Goal: find among 15 crystals of space group P2_1/m that contain sulfur one with a density of 9.531 g/cm³ within 0.200 g/cm³. Candidates are calculated one after another using PBE+D3(BJ) in VASP. Candidates and their known mean atomic mass:

| candidate | mean atomic mass (u) |
|---|---|
| GeSeS | 61.2 |
| Sb4Se3S3 | 82.0 |
| HfTeS | 112.7 |
| Sn2Se3S | 84.4 |
| Pt2Se3S | 109.9 |
| ReMoSe2S2 | 84.0 |
| PtSeS | 102.0 |
| WSnS4 | 71.8 |
| CuSO3 | 28.7 |
| HfS3 | 68.7 |
| ZrSeS | 67.4 |
| SbSI | 93.6 |
| ZnSCl | 44.3 |
| Mo2TeSe2S | 84.9 |
| Mo2SeS3 | 61.2 |

Among crystals of space group P2_1/m that contain sulfur, a higher mean atomic mass mostly goes with a higher density. This is known from earlier results. The search uses it to pick candidates. Candidate 1 is Mo2SeS3. The calculated density is 5.666 g/cm³. The value is too low, so the search moves to a higher mean atomic mass. Pt2Se3S has 109.9 u, and its result is 9.475 g/cm³. This is the crystal the search was for. The search ends.